Which strain along [110] under uniaxial stress brings the maximum zone-centre phonon frequency without LO shift of ZrHfN2F2 (P-4m2) to 655.7 cm⁻¹, give or take 0.4 cm⁻¹? The calculations below, done with PBEsol in VASP, settle it. The available runs are at 0, +1, +2 and +3 %, and computing at any other setting was not possible.

First try: +1 %, which gives 653.0 cm⁻¹.

That is too low, and one run doesn't show which way to go, so the second run is at +2 %. It gives 650.3 cm⁻¹.

Based on a straight line through the previous two runs, about 0.0 % should do it. Running at 0 %, the nearest option, gives 655.6 cm⁻¹.

With that, the target is met within tolerance and no further runs are needed.